For GaS (P6_3/mmc), the number of layers was sought at which the electron affinity equalled 3.908 eV to within 0.010 eV. The runs used PBE+D3(BJ) in GPAW. Runs were possible only at the following settings: 1, 2, 3 and 4 layers.

The search began at 3 layers, which gave 3.972 eV. Being too high, the first result alone did not indicate which way to move. A second run at 4 layers gave 4.001 eV. The last step had gone the wrong way, so the next run was made at 1 layer, on the other side. It gave 3.766 eV. Because the target lay between the results for 1 layer and 3 layers, the search continued at 2 layers. This gave 3.911 eV. The result lay close enough to the target of 3.908 eV, so the search stopped here.